Which of 11 crystals of space group P-3m1 that contain oxygen has an elastic constant C11 of 246.2 GPa, within 7.0 GPa? We calculate the elastic constant C11 with MACE-MPA-0 in MACE, one candidate at a time.

Earlier calculations give the volume per atom of each candidate:

```
candidate	volume per atom (Å³)
Sc2GaInO6	12.59
Lu2O3	12.70
GaAu2BiO4	15.51
GaAg2BiO4	15.50
GaCu2BiO4	14.22
Au2PtSnO4	15.26
HfTi2Pb3O9	13.29
Al2GaInO6	10.53
MoTe2O9	14.04
LuScTi2O6	12.07
Ba3ZrNb2O9	14.68
```

For crystals of space group P-3m1 that contain oxygen, earlier results link a larger volume per atom to a lower elastic constant C11 in most cases. We let this steer the search.

Our first choice, Au2PtSnO4, yields 119.4 GPa.

We need a higher value, so we choose Lu2O3, with a smaller volume per atom of 12.70 Å³. Its result is 283.4 GPa.

Joining the last two results with a straight line, we expect the target near a volume per atom of 13.28 Å³. The nearest candidate left is HfTi2Pb3O9, with 13.29 Å³. It yields 246.0 GPa.

This is the crystal we are looking for, so the search stops here.